**Finding the strain along [0001] under uniaxial stress that gives AlGa3P4 (P3m1) the wanted maximum zone-centre phonon frequency without LO shift**

Goal: find the strain along [0001] under uniaxial stress at which AlGa3P4 (P3m1) has a maximum zone-centre phonon frequency without LO shift of 438.09 cm⁻¹, give or take 1.00 cm⁻¹. Method: PBEsol in VASP. The settings we could run are -2, -1, 0, +1 and +2 %. Nothing in between was computed.

Starting at 0 % gives 443.44 cm⁻¹. That's too high, and one run doesn't show which way to go, so the next is at +1 %. It gives 437.49 cm⁻¹. Good enough. The search ends here, after two runs in total. Interpolated, the setting for exactly 438.09 cm⁻¹ is about +0.90 %.